I am looking for the pressure at which the lattice parameter c of MgZnSeS (P3m1) comes to 6.4265 Å (within 0.0080 Å), using MS2 in GPAW. Runs are possible only at 0, 1.5, 3 and 6 GPa, so the answer has to come from these settings.

At 0 GPa I get 6.5765 Å.

The value so far was too high. Since pressure usually shortens the lattice parameters, I moved to 1.5 GPa, on the side this points to, and obtained 6.5331 Å.

A straight line through the last two runs reaches the target at about 5.2 GPa. The nearest available setting is 6 GPa, which gives 6.4264 Å.

This meets the target within the tolerance, so I concluded the search after three runs.